Aim of this experiment: find, among 8 films with (110) faces that contain bromine, one with an electron affinity of 1.3 eV (tolerance 0.1 eV). Method: r2SCAN in VASP, one candidate after the other.

The following table gives, for each candidate, the mean nearest-neighbour distance as found in earlier calculations.

| candidate | crystal structure | film | mean nearest-neighbour distance (Å) |
|---|---|---|---|
| RbKIBr(110) | P4/mmm | 3.5 Å | 3.4988 |
| AgBr(110) | rock salt | 14.0 Å | 2.8233 |
| Cs2PtBr6(110) | Fm-3m | 11.3 Å | 2.7675 |
| CaBrCl(110) | P2/m | 7.1 Å | 2.7135 |
| RbBr(110) | rock salt | 7.4 Å | 3.4114 |
| CuBr(110) | zinc blende | 6.1 Å | 2.3704 |
| Na3BrCl2(110) | I4/mmm | 8.6 Å | 2.7868 |
| Cs2IBr(110) | P4/mmm | 12.4 Å | 3.7598 |

Previous results for films with (110) faces that contain bromine suggest a rule we can use here: a larger mean nearest-neighbour distance mostly comes with a smaller electron affinity. We pick candidates accordingly.

1. For Cs2IBr(110), the first candidate, the electron affinity is 1.0 eV.
2. Too low. The next candidate should have a smaller mean nearest-neighbour distance, so we take RbKIBr(110), whose mean nearest-neighbour distance is 3.4988 Å. Result: 1.1 eV.
3. From a linear estimate through the two most recent results, the target should lie at a mean nearest-neighbour distance of about 2.9768 Å. The next candidate is AgBr(110), with 2.8233 Å, and it gives 4.4 eV.
4. Linear estimate from the last two points: a mean nearest-neighbour distance of about 3.4579 Å. The closest remaining candidate is RbBr(110), at 3.4114 Å, and it yields 1.3 eV.

That meets the target of 1.3 eV, so the search stops with this crystal.